This entry records a search among 10 crystals that contain chromium for a transverse speed of sound of 5.24 km/s, within 0.05 km/s. I run MACE-MPA-0 in MACE for one candidate at a time.

The candidates and their mean atomic masses, which are already known:

```
candidate	mean atomic mass (u)
CrMoCN (P3m1)	43.5
TiCrCN (Cm)	31.5
NaCrS2 (R-3m)	34.8
Na2CrInO4 (C2/m)	34.6
Ti2CrCN2 (P3m1)	31.3
Cr3AlN (Pm-3m)	39.4
CrPtSb2 (P-3m1)	122.6
TiCr2WC2 (P4mm)	60.0
Zr3HfCr2N6 (P-62m)	53.3
CrFeO3 (R3c)	31.2
```

The choice is guided by earlier results for crystals that contain chromium, where a higher mean atomic mass has mostly come with a lower transverse speed of sound.

For CrMoCN, the first candidate, I get 4.33 km/s. To bring the value up I go to a lower mean atomic mass: Ti2CrCN2 at 31.3 u gives 5.27 km/s. The result is close enough to 5.24 km/s, which makes this the crystal I was after.